The search asks which of 9 crystals of three elements has a band gap of 2.00 eV, within 0.09 eV. The band gap is calculated with r2SCAN in GPAW, one candidate at a time.

Each candidate's mean atomic mass was already known, and these values are collected below.

\begin{tabular}{lr}
\hline
candidate & mean atomic mass (u) \\
\hline
Ge4SnPb (P3m1) & 102.7 \\
Ga4InP5 (I-4) & 54.9 \\
Ti2CN (P4/mmm) & 30.4 \\
LiTaTe2 (P6\_3/mmc) & 110.8 \\
Al2Cl3F3 (Fmmm) & 27.2 \\
Na4GeO3 (Cc) & 26.6 \\
Al5InP6 (C222) & 36.3 \\
Au4BrN (I-4m2) & 147.0 \\
Ti3Mo5N8 (Pmm2) & 46.0 \\
\hline
\end{tabular}

The choice of candidates followed a trend seen in earlier results for crystals of three elements, where a higher mean atomic mass mostly comes with a smaller band gap.

The search begins with LiTaTe2, and the calculation gives 0.69 eV.

The value falls short, so Ga4InP5 is calculated next, as its mean atomic mass of 54.9 u is lower. This gives 1.96 eV.

With this the search ended, since this crystal meets the target of 2.00 eV, after two runs in total.